The aim is to find the pressure at which LaIrGe3 (I4mm) has a lattice parameter a of 4.441 Å, to within 0.005 Å. Calculations were performed with MACE-MPA-0 using MACE 0.3.16. The search is restricted to the computed settings, namely 0, 2, 4 and 6 GPa.

At 4 GPa, the initial calculation yields 4.407 Å. As pressure usually shortens the lattice parameters, and the value obtained so far was too low, the search continued with 2 GPa. The result was 4.430 Å. The previous step approached the target without reaching it. A run further on, at 0 GPa, yields 4.455 Å. For this entry no available setting is accepted. The target, 4.441 Å, falls between the results at 0 GPa and 2 GPa, two neighbouring settings, and neither is within the tolerance. The closest value, 4.430 Å, comes from 2 GPa. On a straight line between the two results the target corresponds to about 1.1 GPa.

The following table gives all runs described above, in the order in which they were made.

```
pressure (GPa)  a (Å)
4               4.407
2               4.430
0               4.455
```